Target density for TiSiN (I4_1md): a search over biaxial strain in the (001) plane

This workflow looks for the biaxial strain in the (001) plane that brings the density of TiSiN (I4_1md) to 4.28 g/cm³, allowing a deviation of 0.01 g/cm³, and answers the question with PBE calculations in VASP 6.6.1. Runs are possible only at the following settings: -0.8, 0, +0.8 and +1.6 %.

Starting at -0.8 %, the workflow obtains 4.40 g/cm³. It is known that stretching a crystal usually lowers its density. With the value so far too high, the workflow continues on the side this indicates and calculates +0.8 %, which yields 4.32 g/cm³.

Following a straight line through the previous two runs, the target should lie near +1.60 %. The nearest setting that can be used is +1.6 %, and it yields 4.28 g/cm³. This meets the target within the allowed tolerance, and the search ends with three runs in total.